## Finding the share of I replaced by Br at which BiSeI (Pnma) reaches a set density

The question is at which share of I replaced by Br the density of BiSeI (Pnma) comes to 6.686 g/cm³, within 0.005 g/cm³. The runs use rev-vdW-DF2 in CP2K 2026.2. The available settings are 0, 25, 50 and 75 %. No other setting can be run.

The search starts at 75 %. The result is 6.618 g/cm³. Run 1 was at an end of the available range. The value was too low. The search continues on the one remaining side. Setting 25 % gives 6.686 g/cm³. This is within the tolerance. The search ends.